Control of the electron affinity of Sc3GaN4 (I4/mmm) through the thickness of a film with (100) faces

I searched for the thickness of a film with (100) faces at which the calculated electron affinity of Sc3GaN4 (I4/mmm) equals 2.961 eV within 0.030 eV. All runs used PBE in VASP. Only a fixed set of settings could be run, namely 4.5, 6.7, 9 and 11.2 Å.

The first run, at 4.5 Å, gave 2.450 eV. Since the first result, taken at the outermost setting, was too low, only one direction was left to explore. The next run used 9 Å and returned 2.896 eV. The last step went the right way but not far enough, so I continued to 11.2 Å, which gave 2.967 eV. The result meets the target of 2.961 eV within the tolerance, which ended the search after three runs.